Among 9 crystals that contain germanium, one with a density of 11.7 g/cm³ within 0.2 g/cm³ is sought. Candidates are calculated one after the other with PET-OMat-S using UPET 0.3.1. For all candidates, the mean atomic mass is known in advance and is given below.

| candidate | structure | mean atomic mass (u) |
|---|---|---|
| Ni2SiGe | P2_1 | 54.53 |
| CoIrGe2 | P2_1 | 99.10 |
| Ti4Si3Ge | Fmmm | 43.54 |
| Ti2Fe4GeC | R-3m | 50.47 |
| Ge3N4 | P6_3/m | 39.13 |
| GeS2 | P6_222 | 45.58 |
| Co3PtSi3Ge | R3 | 66.10 |
| SiGeSnS6 | Cc | 45.75 |
| Ge7Sn3 | Imm2 | 86.45 |

For crystals that contain germanium, previous results suggest that the mean atomic mass and the density tend to rise together: those with a higher mean atomic mass mostly have a higher density. This serves as a guide in the present search.

1. Starting with Ti2Fe4GeC, the calculated density is 7.6 g/cm³.
2. The result is below the target, which points to a crystal with a higher mean atomic mass. For Co3PtSi3Ge, with a mean atomic mass of 66.10 u, the value obtained is 9.0 g/cm³.
3. Linear estimation from the two latest results indicates a mean atomic mass of about 96.24 u. Of those remaining, CoIrGe2 (99.10 u) is the nearest, and it gives 11.6 g/cm³.

The result matches the target of 11.7 g/cm³ within the tolerance, so this crystal is identified as the one sought.